Search for a given maximum zone-centre phonon frequency without LO shift in crystals with the rock-salt structure

Question: which of 11 crystals with the rock-salt structure has a maximum zone-centre phonon frequency without LO shift of 188 cm⁻¹, within 10 cm⁻¹? The maximum zone-centre phonon frequency without LO shift is calculated with PET-MAD-S 1.6 in UPET, one candidate at a time.

The mean atomic mass of each candidate is already known:

| candidate | mean atomic mass (u) |
|---|---|
| TaN | 97.5 |
| SnSb | 120.2 |
| LaBi | 173.9 |
| MoC | 54.0 |
| YN | 51.5 |
| GeSn | 95.7 |
| PbTe | 167.4 |
| YS | 60.5 |
| LaSe | 108.9 |
| AgCl | 71.7 |
| VN | 32.5 |

The choice is guided by earlier results for crystals with the rock-salt structure: a higher mean atomic mass has mostly come with a lower maximum zone-centre phonon frequency without LO shift.

1. The first candidate, GeSn, gives 102 cm⁻¹.
2. Since the result falls short of the target, the next candidate is chosen with a lower mean atomic mass. This is YS, with a mean atomic mass of 60.5 u, and its calculation yields 284 cm⁻¹.
3. A straight line through the last two results puts the target at a mean atomic mass of about 79.1 u. Of those left, AgCl comes nearest (71.7 u) and gives 118 cm⁻¹.

Outcome: none. By the search rule and the results so far, the mean atomic mass should lie between 60.5 u and 71.7 u. No remaining candidate has a mean atomic mass in that interval. The nearest value came from AgCl (118 cm⁻¹).